# Finding the biaxial strain in the (001) plane at which SiGeO4 (P2/c) reaches a target band gap

At which biaxial strain in the (001) plane does the band gap of SiGeO4 (P2/c) reach 4.91 eV, within 0.03 eV? This question is answered by calculations with HSE06@PBE in GPAW. The crystal structures had been relaxed with PBE before these calculations. Calculations can be carried out only at the following settings: -1, 0, +1 and +2 %.

The run at 0 % serves as a starting point and gives 4.73 eV. Too low so far. To find out which way the value moves, we try +1 % and obtain 4.57 eV. From the last two runs, a linear estimate gives about -1.1 %. The next run is made at -1 %, the setting closest to it, with the result 4.90 eV. The result falls within the tolerance, and the search stops after three runs.